# Worked example: searching crystals of space group P4/mmm for a target Young's modulus

Let us find, among 11 crystals of space group P4/mmm, one whose Young's modulus is 261 GPa within 10 GPa. We calculate the candidates one by one with PBE in Quantum ESPRESSO 7.5.

We start from the mean nearest-neighbour distance of the candidates, which earlier calculations provide:

| candidate | mean nearest-neighbour distance (Å) |
|---|---|
| BaSrSO | 2.89 |
| Ba2NbAlO6 | 2.15 |
| CaPbS2 | 2.93 |
| BaSrTeO | 3.10 |
| Pb2TeSe | 3.20 |
| LuYN2 | 2.41 |
| LiHgO | 2.18 |
| CuSnPF | 2.26 |
| NbAlPb2O6 | 2.11 |
| YScN2 | 2.36 |
| ScAlN2 | 2.16 |

Earlier results for crystals of space group P4/mmm show that those with a larger mean nearest-neighbour distance mostly have a lower Young's modulus. We use this to guide the choice. Starting with BaSrTeO, we get 61 GPa. Since the result is too low, YScN2 comes next. Its mean nearest-neighbour distance of 2.36 Å is smaller. The calculation gives 318 GPa. A linear estimate from the last two results suggests a mean nearest-neighbour distance of roughly 2.52 Å. We take LuYN2, whose mean nearest-neighbour distance of 2.41 Å is nearest, and get 314 GPa. Since the result exceeds the target, the next candidate has a larger mean nearest-neighbour distance. This is BaSrSO (2.89 Å), which gives 84 GPa. The search ends without finding a suitable crystal. By our rule and the values computed so far, the mean nearest-neighbour distance should lie between 2.41 Å and 2.89 Å, yet none of the remaining candidates falls there. The closest result was for LuYN2, which gave 314 GPa.